**Search over share of Se replaced by As for a chosen lattice parameter c of Ge2Se3S (C2)**

Calculations with r2SCAN in the unnamed plane-wave code are used to find the share of Se replaced by As at which Ge2Se3S (C2) has a lattice parameter c of 5.775 Å, within 0.010 Å. Runs are available only at the following settings: 0, 4.17, 8.33 and 16.67 %.

A first calculation at 16.67 % gives 5.655 Å. Only settings on one side of the first run remain, since that run sat at the end of the range and fell below the target. Running 4.17 % gives 5.816 Å. From the last two runs, a linear estimate places the target at about 7.4 %. At 8.33 %, the nearest setting available, the result is 5.777 Å. That lies within the tolerance, which ends the search.